### Search for a target shear modulus among elemental crystals

A crystal with a shear modulus of 131.64 GPa within 5.00 GPa is sought among 8 elemental crystals. The calculations, performed one candidate at a time, employ PET-OMAD-S in UPET 0.3.1. The following table gives the volume per atom of the candidates, taken from previous calculations.

| candidate | structure | volume per atom (Å³) |
|---|---|---|
| Rh | R-3m | 13.48 |
| Sb | Pm-3m | 28.68 |
| W | Pm-3n | 15.94 |
| Hf | hcp | 21.71 |
| Na | bcc | 36.24 |
| Si | R-3 | 17.62 |
| Te | P3_221 | 31.84 |
| Sr | bcc | 51.06 |

As earlier results for elemental crystals show, candidates whose volume per atom is larger usually have a shear modulus that is lower. The search is steered by this trend. The initial candidate, Te, returns a shear modulus of 26.32 GPa. With the result too low, W is selected for its smaller volume per atom (15.94 Å³). Its calculated value is 133.42 GPa. Accordingly, this is the crystal in question, and the search ends here.